Runs with PBEsol in GPAW determine at which biaxial strain in the (010) plane the density of TiO2 (P2_1/c) comes to 4.647 g/cm³, within 0.004 g/cm³. Only the settings -1.5, -1, -0.5 and 0 % are accessible to the calculations.

The run at -1.5 % comes first and gives 4.704 g/cm³. The value so far is too high. Since stretching a crystal usually lowers its density, the next setting is -1 %, which gives 4.675 g/cm³. By linear estimate from the last two runs, the target lies at about -0.52 %. The run at -0.5 %, the nearest setting available, gives 4.645 g/cm³. The result meets the target of 4.647 g/cm³ within tolerance, so the search stops here, after three runs.